Objective: a density of 5.564 g/cm³ ± 0.080 g/cm³ among 13 crystals of space group Pmm2 that contain selenium. Method: PBE in VASP 6.6.1, one candidate per run. Candidates and their known mean atomic masses:

<table>
<tr><th>candidate</th><th>mean atomic mass (u)</th></tr>
<tr><td>Zn3HgSe2S2</td><td>77.3</td></tr>
<tr><td>RbLuTeSe</td><td>116.8</td></tr>
<tr><td>Zr2SeO3</td><td>51.6</td></tr>
<tr><td>Sn4Te2SeS</td><td>105.1</td></tr>
<tr><td>YTlSeO</td><td>97.1</td></tr>
<tr><td>GeBi2Te2Se2</td><td>129.1</td></tr>
<tr><td>Ba2HfTiSe6</td><td>97.5</td></tr>
<tr><td>CdPbTeSe</td><td>131.5</td></tr>
<tr><td>BaTiH2Se2</td><td>57.5</td></tr>
<tr><td>Zn2Cd2TeSe3</td><td>90.0</td></tr>
<tr><td>Ta3NbSe10</td><td>101.8</td></tr>
<tr><td>MgCd2HgSe4</td><td>95.7</td></tr>
<tr><td>KTiSeO</td><td>45.5</td></tr>
</table>

Guiding rule, from earlier results for crystals of space group Pmm2 that contain selenium: the mean atomic mass and the density mostly rise together, so a higher mean atomic mass points to a higher density.

Starting with GeBi2Te2Se2, the calculated density is 6.506 g/cm³. Too high. Moving to a lower mean atomic mass, Ta3NbSe10 (101.8 u) is calculated and yields 6.356 g/cm³. This is too high, so a crystal with a lower mean atomic mass is next: Zn3HgSe2S2, with 77.3 u. It gives 5.490 g/cm³. That matches the target of 5.564 g/cm³, so this crystal is the one sought. The search is complete after three runs.